## Screening crystals that contain gallium by longitudinal speed of sound

Candidates: 11 crystals that contain gallium. Target longitudinal speed of sound: 7.0 km/s, within 0.1 km/s. Method: PET-OMAD-S in UPET, one candidate at a time.

For every candidate, the mean atomic mass is already known:

\begin{tabular}{lrr}
\hline
candidate & structure & mean atomic mass (u) \\
\hline
AlGa2Sb3 & I-4m2 & 88.6 \\
CaGaSiH & P3m1 & 34.7 \\
Ga4SbAs3 & P3m1 & 78.2 \\
Sc2Al3Ga3N8 & Pm & 30.8 \\
GaInBiAs & Pmm2 & 117.1 \\
AlGa3InN5 & R3m & 42.1 \\
GaIn3P4 & P-4m2 & 67.3 \\
Ga4SbAs2P & Pmm2 & 72.7 \\
Al6Ga4In2As3P9 & P1 & 48.9 \\
AlGa2InS6 & R3 & 47.4 \\
Ga3In2As3N2 & Imm2 & 69.2 \\
\hline
\end{tabular}

The choice is guided by earlier results for crystals that contain gallium. There, a higher mean atomic mass usually means a lower longitudinal speed of sound.

1. Sc2Al3Ga3N8 is calculated first. It gives 7.9 km/s.
2. Too high. Al6Ga4In2As3P9, with a higher mean atomic mass of 48.9 u, comes next. It yields 5.8 km/s.
3. Fitting a straight line to the last two points gives a mean atomic mass of about 38.6 u. AlGa3InN5, at 42.1 u, is the nearest match left. It yields 7.0 km/s.

This crystal meets the target of 7.0 km/s. The search stops.